## Data on La2SO2 (P-3m1): density versus biaxial strain in the (0001) plane

At which biaxial strain in the (0001) plane does the density of La2SO2 (P-3m1) come to 5.611 g/cm³, within 0.010 g/cm³? The question was answered with MACE-MPA-0 calculations carried out in MACE. Runs are available at 0, +1.5, +3 and +4.5 % and at no other settings, which means the setting in question can only be one of these.

A first calculation at 0 % yields 5.704 g/cm³. It is known that stretching a crystal usually lowers its density. With the current value too high, this pointed the search toward +3 %, and the run there gave 5.512 g/cm³.

A linear estimate from the last two results places the target near +1.5 %. The closest setting available is +1.5 %, where the value is 5.605 g/cm³. This lies within the tolerance, so the search ends here after three runs.

Each run mentioned above appears in the table that follows, listed in the sequence in which it was made.

| strain (%) | density (g/cm³) |
|---|---|
| 0 | 5.704 |
| 3 | 5.512 |
| 1.5 | 5.605 |